Screening crystals that contain potassium by transverse speed of sound

This search runs through 9 crystals that contain potassium one by one. It stops at a transverse speed of sound of 1.72 km/s, within 0.09 km/s. All calculations use MACE-MPA-0 in MACE. Known values of the mean nearest-neighbour distance, from earlier calculations, are as follows:

```
candidate  structure  mean nearest-neighbour distance (Å)
K4Zn3CdO6         P1                               2.1963
Rb2KTa3O9       P3m1                               2.1291
KGa9Co2       P6/mmm                               2.5530
K5Sr2Bi3      I4/mmm                               3.6213
KTl2Bi3S6       C2/m                               2.9559
RbKTe3        Cmc2_1                               3.1893
KTlAg6Se4         Cm                               2.7711
KLaZr2O6        Pmm2                               2.1982
KZr2AlO6       Fm-3m                               2.2668
```

For crystals that contain potassium, mean nearest-neighbour distance and transverse speed of sound tend to move in opposite directions. Earlier results show a larger mean nearest-neighbour distance mostly paired with a lower transverse speed of sound. This steers the choice.

The first candidate is RbKTe3. Its transverse speed of sound comes out at 1.21 km/s. The result falls short of the target. So the search moves to a smaller mean nearest-neighbour distance, picking KTl2Bi3S6 (2.9559 Å). The result is 1.77 km/s. This is the crystal sought. The search ends.